Target: a minimum direct gap of 1.772 eV, within 0.100 eV, among 9 crystals that contain oxygen. Each candidate is calculated in turn with LDA in CP2K.

Below are the candidates with their mean nearest-neighbour distance, obtained in earlier calculations.

```
candidate   structure  mean nearest-neighbour distance (Å)
ZrO2           P2_1/c                               2.0701
Mg3Cd2O5         Immm                               2.1304
Sc2O3             R-3                               2.0330
ScPO4        I4_1/amd                               1.6336
SnPbBi2O6         R-3                               2.1521
Rb2CdSe2O6       R-3m                               1.9799
MgZn3O4            Cm                               1.9532
ScInO3           C2/m                               2.0344
Al2Ge2O7         C2/c                               1.7197
```

Guided by earlier results for crystals that contain oxygen, where a larger mean nearest-neighbour distance mostly came with a smaller minimum direct gap, the search picks candidates accordingly.

Starting with Rb2CdSe2O6 gives a minimum direct gap of 3.921 eV. Next, SnPbBi2O6, picked for its larger mean nearest-neighbour distance of 2.1521 Å because the last value was too high. It returns 1.424 eV. The next choice follows a straight line through the last two results, which reaches the target at a mean nearest-neighbour distance near 2.1281 Å. Nearest remaining is Mg3Cd2O5 (2.1304 Å), with 1.761 eV. The crystal meets the requirement, so no further candidates are checked. Total: three runs.